Screening crystals of three elements for a target mean nearest-neighbour distance

Here is how I searched 16 crystals of three elements for a mean nearest-neighbour distance of 2.9716 Å, within 0.0400 Å. The runs used PBE in VASP, one candidate at a time.

These are the known mean atomic masses of the candidates:

```
candidate  structure  mean atomic mass (u)
LiInO2      I4_1/amd                  38.4
Ag2IBr        P4/mmm                 105.6
TaNbAl2       I4/mmm                  82.0
Ge3SnSe4        Cmmm                  81.6
Cs3BrCl2       P-6m2                  91.6
NbBiO4         P-4m2                  61.0
MgSnO2         P-6m2                  43.8
Cr4MoN5         R-3m                  37.4
RbYS2           R-3m                  59.6
ZnGeAs2        P-4m2                  72.0
MgCd2Ag      Heusler                  89.2
Y2GaN3          P3m1                  48.3
CaAu2Si2      I4/mmm                  98.0
GaB3P4         P-43m                  28.3
Rb2HfF6        P-3m1                  51.5
NaAuBr3         C2/m                  91.9
```

Earlier results for crystals of three elements show that those with a higher mean atomic mass mostly have a larger mean nearest-neighbour distance. I used that to pick the next candidate. The first run was for Y2GaN3. It gave a mean nearest-neighbour distance of 2.1177 Å. The result was below the target. So I went to a higher mean atomic mass and chose CaAu2Si2 (98.0 u). That gave 2.6212 Å. The value was too low, so the next candidate needed a higher mean atomic mass. Ag2IBr has 105.6 u. Its result was 2.9718 Å. This one fits, so I stopped here.